Runs at different values of the biaxial strain in the (001) plane were performed with PBE in GPAW 26.7.0 in order to bring the volume per atom of Si3Ge5 (Cm) to 22.049 Å³, within 0.070 Å³. Only the settings -4.5, -3, -1.5 and 0 % could be sampled in the runs.

At −3 %, a value of 21.534 Å³ is obtained.

Because stretching a crystal usually gives it more volume, and the current value is too low, the search was moved to 0 %. There, 22.507 Å³ was obtained.

A linear estimate from the last two runs places the target at about −1.4 %. The calculation is therefore performed at −1.5 %, the closest available setting, and yields 22.011 Å³.

The target value, 22.049 Å³, is thus reached within the tolerance, and the search was stopped.